### Tuning the mean nearest-neighbour distance of ReMo3SeS7 (P3m1) by biaxial strain in the (0001) plane

Goal: find the biaxial strain in the (0001) plane at which the mean nearest-neighbour distance of ReMo3SeS7 (P3m1) reaches 2.4010 Å, within 0.0008 Å. Calculated with PBE+D3(BJ) in GPAW. Settings are limited to -2, -1, 0, +1 and +2 %. Other values cannot be run.

Run 1, at 0 %, gives 2.4088 Å. The result is too high. From physics, stretching a crystal usually moves its atoms apart. So the search goes to -1 %. It gives 2.4052 Å. From a straight line through the last two results: about -2.2 %. Nearest setting, -2 %, gives 2.4013 Å. Close enough to 2.4010 Å. Search done after three runs.